Calculations with PBE+D3 in Quantum ESPRESSO are used to find out which pressure brings the lattice parameter a of SrTe (rock salt) to 6.45 Å, to within 0.01 Å. It should be kept in mind that runs are possible only at 0, 1, 2 and 4 GPa.

The first run, at 2 GPa, gives 6.54 Å. At this stage the value is too high. Since pressure usually shortens the lattice parameters, the search moved to 4 GPa, and the calculation there gave 6.45 Å. This meets the target of 6.45 Å within the tolerance, and the search ends.